Which of 14 crystals that contain titanium has a shear modulus of 59.76 GPa, within 6.00 GPa, is examined here with SevenNet-l3i5 in SevenNet 0.13.0, the shear modulus being calculated for one candidate at a time. For each candidate, the volume per atom obtained in earlier calculations is given in the table below.

```json
[
  {"candidate": "BaSrTiSnO6", "structure": "P4/mmm", "volume per atom (Å³)": 13.48},
  {"candidate": "TiIn2Co5N2", "structure": "I4/mmm", "volume per atom (Å³)": 11.93},
  {"candidate": "Ti2FeS4", "structure": "spinel", "volume per atom (Å³)": 17.89},
  {"candidate": "Ti3C2N", "structure": "I4/mmm", "volume per atom (Å³)": 10.05},
  {"candidate": "Ti6GaSn", "structure": "P-6m2", "volume per atom (Å³)": 17.23},
  {"candidate": "HfTi4Ta5Si6", "structure": "Amm2", "volume per atom (Å³)": 15.78},
  {"candidate": "LaTi2BiO6", "structure": "P4/mmm", "volume per atom (Å³)": 12.40},
  {"candidate": "Hf2TiRuO8", "structure": "P2", "volume per atom (Å³)": 11.53},
  {"candidate": "TiO2", "structure": "Fd-3m", "volume per atom (Å³)": 24.79},
  {"candidate": "TiSiGeSnO8", "structure": "Imm2", "volume per atom (Å³)": 10.21},
  {"candidate": "Ba4ZrTiSn2O12", "structure": "I4/mmm", "volume per atom (Å³)": 14.43},
  {"candidate": "TiTa2NbC4", "structure": "Cm", "volume per atom (Å³)": 11.04},
  {"candidate": "TiMn2SnO6", "structure": "R3", "volume per atom (Å³)": 11.89},
  {"candidate": "Ba3HfTi2O9", "structure": "P-3m1", "volume per atom (Å³)": 13.68}
]
```

For crystals that contain titanium, it is known from earlier results that the shear modulus is mostly lower where the volume per atom is larger. This relation served as a guide in the search.

The first crystal examined is TiMn2SnO6, and its shear modulus is 48.21 GPa. The result lies below the target. Accordingly, TiTa2NbC4, whose volume per atom of 11.04 Å³ is smaller, is calculated next and gives 173.60 GPa. The value is too high, and Hf2TiRuO8, having a larger volume per atom of 11.53 Å³, is therefore examined. It gives 61.26 GPa. This crystal meets the target within the tolerance and is thus the one being looked for.